Tuning the in-plane stress of SiGeO4 (Cmmm) by varying the biaxial strain in the (001) plane

Goal: the biaxial strain in the (001) plane at which SiGeO4 (Cmmm) has an in-plane stress of -10.36 GPa, within 0.90 GPa. Calculations with PBE+D3(BJ) in VASP. Runs are possible only at -2, -1, +1 and +2 %.

Beginning at +1 %: 4.14 GPa. Because more stretching needs more tensile stress and the current value is too high, -1 % is tried next. It gives -4.68 GPa. A straight line through the last two runs reaches the target near -2.3 %. The nearest available setting is -2 %, which gives -9.94 GPa. This lies within tolerance. No further runs are needed.

The table lists each run in sequence.

| strain (%) | in-plane stress (GPa) |
|---|---|
| 1 | 4.14 |
| -1 | -4.68 |
| -2 | -9.94 |